# Searching crystals that contain lead for a target density

The aim is to find, among 12 crystals that contain lead, one with a density of 5.19 g/cm³ to within 0.10 g/cm³. Each candidate was calculated in turn with PET-MAD-S 1.6 in UPET.

For all candidates the mean atomic mass is already available:

```
candidate           mean atomic mass (u)
Ge5Pb3 (C222)                        123
Sn2Pb4TeSe2S3 (Cm)                   121
Pb2TeSe (P3m1)                       155
Ge2Pb2TeSe3 (Cm)                     116
ZnPbSe2 (P6_3mc)                     108
Pb2TeS (P3m1)                        144
Pb2SbI (P4/mmm)                      166
Pb4CI4 (I4/mmm)                      150
Si2Pb3C3 (Pm)                         89
Sr3PbF8 (C2/m)                        52
K2SnPbI6 (P4/mmm)                    117
CsPbBr3 (Pnma)                       116
```

Earlier results for crystals that contain lead suggest that the density is mostly higher where the mean atomic mass is higher, and the search uses this as a guide. Starting with Pb2SbI, we obtain 7.82 g/cm³. The value is too high, so the next candidate, ZnPbSe2, has a lower mean atomic mass (108 u). It yields 5.91 g/cm³. From the last two runs, a linear estimate points to a mean atomic mass of about 86 u. Si2Pb3C3, with 89 u, is closest among the rest and yields 6.81 g/cm³. With Si2Pb3C3 the result drifted away from the target, against expectation from the mean atomic mass. So the mean atomic mass is not all that counts, and we went on. To lower the result, a crystal with a lower mean atomic mass is taken: Sr3PbF8 (52 u). Its result is 5.22 g/cm³. This meets the target of 5.19 g/cm³, so it is the crystal in question.